The goal is to find, among 12 crystals of space group P3m1, a crystal with a volume per atom of 23.884 Å³. A deviation of 0.800 Å³ is accepted. The volume per atom of each candidate is computed separately with r2SCAN+SOC in the unnamed plane-wave code.

For every candidate, the mean atomic mass is known in advance. It is listed below.

```
candidate,mean atomic mass (u)
PtTeSe,134
Nb2V2CN3,43
Si5GeC6,24
ZrZnSeC,62
CuAuPdSn2,121
Ge2Pb3C,130
TiNbC,51
Al3Ga2InN6,35
CdHgTeS,118
ScGa2BN4,31
ZnCd2Te3,112
Ge3Pb2C,107
```

For crystals of space group P3m1, earlier results link the mean atomic mass and the volume per atom. Where the mean atomic mass is higher, the volume per atom is mostly larger. This guides the selection.

1. We start with Nb2V2CN3. The calculation gives 9.881 Å³.
2. The result falls short of the target. So we choose CdHgTeS, whose mean atomic mass is higher at 118 u. Its result is 30.300 Å³.
3. A straight line through the last two results puts the target at a mean atomic mass of about 94 u. Of the crystals left, Ge3Pb2C comes nearest with 107 u, and it gives 24.281 Å³.

This is the crystal that was looked for. No further candidates need to be checked.